## Screening crystals that contain titanium by density of states near the Fermi level

Which of 11 crystals that contain titanium has a density of states near the Fermi level of 0.293 states/eV per atom, within 0.020 states/eV per atom? To answer this, PBEsol calculations in the unnamed code were run for one candidate at a time. The table below records the volume per atom of each candidate, taken from earlier calculations.

```
candidate  structure  volume per atom (Å³)
TiNbCN          P4mm                 10.23
Ti2CN           Pmmn                  9.58
TiTaNb2N4       P3m1                 10.17
Ti4C3O          R-3m                  9.88
TiAlCuIr       F-43m                 13.76
TiVIrMo        F-43m                 14.15
Ti2VSi2       P4/mbm                 14.17
Sr2TiFeO6     P4/mmm                 11.31
TiTa3N4        P-6m2                 10.39
TiAlBi2O6     P4/mmm                 11.37
TiP        NiAs type                 15.33
```

For crystals that contain titanium, earlier results indicated that the density of states near the Fermi level was mostly higher when the volume per atom was larger. Candidates were picked on that basis.

The first candidate was Ti4C3O, with a calculated density of states near the Fermi level of 0.384 states/eV per atom.

Above target, so the search moved to a smaller volume per atom: Ti2CN (9.58 Å³) gave 0.286 states/eV per atom.

It matched 0.293 states/eV per atom within the tolerance, which identified it as the crystal looked for. The search took two runs.